### Finding a crystal with a target maximum zone-centre phonon frequency without LO shift among crystals that contain titanium

Which of 12 crystals that contain titanium has a maximum zone-centre phonon frequency without LO shift of 283.96 cm⁻¹, within 20.00 cm⁻¹? To answer this, we run PBEsol calculations in the unnamed code, one candidate at a time. Each candidate comes with a known mean atomic mass, listed in the table below.

```
candidate    structure  mean atomic mass (u)
ZrTiVN3           Imm2                 38.68
CaTiO3             R3c                 27.19
TiSi2             Fddd                 34.68
HfTiC2            R-3m                 62.59
Ti2CuRh           P4mm                 65.55
Ti2MoSi4Ge2       C222                 49.92
Ti2Si3C5          P3m1                 24.00
TiAl2Mo3C2        P3m1                 51.71
ZrTi2NbN4       P4/mmm                 41.99
TiVC2            P-6m2                 30.71
TiAl6W            Cmmm                 49.20
ScTiN2            R-3m                 30.21
```

Earlier results show a trend for crystals that contain titanium. When their mean atomic mass is higher, their maximum zone-centre phonon frequency without LO shift is mostly lower, so I let this guide the choice.

1. The first candidate is ScTiN2, and its maximum zone-centre phonon frequency without LO shift is 632.18 cm⁻¹.
2. Because the result is too high, we move to a higher mean atomic mass and choose TiAl2Mo3C2 (51.71 u). Its result is 695.44 cm⁻¹.
3. For TiAl2Mo3C2, the result departs from the target, which the rule of thumb does not predict. Other factors besides the mean atomic mass play a role, so we continue. To bring the result down, we look for a crystal with a higher mean atomic mass. Ti2CuRh, at 65.55 u, gives 294.77 cm⁻¹.

The search stops here, after three runs, because this crystal meets the target closely enough.